# Strain along [100] under uniaxial stress as a means of setting the volume per atom of NiWSe4 (P2/c)

At which strain along [100] under uniaxial stress does the volume per atom of NiWSe4 (P2/c) reach 19.30 Å³, within 0.01 Å³? This was determined by r2SCAN calculations in the unnamed plane-wave code. The available settings are limited to -1.5, -0.75, 0, +0.75 and +1.5 %.

A first calculation at 0 % gives a value of 19.24 Å³. So far the value is too low. It is known that stretching a crystal usually gives it more volume. The search therefore continues with +0.75 %, and the result is 19.26 Å³. According to a straight line through the last two values, the target should be met at roughly +2.25 %. The run at +1.5 %, the nearest setting available, gives 19.30 Å³. As this lies within the tolerance around the target value, 19.30 Å³, the search stops here after three runs.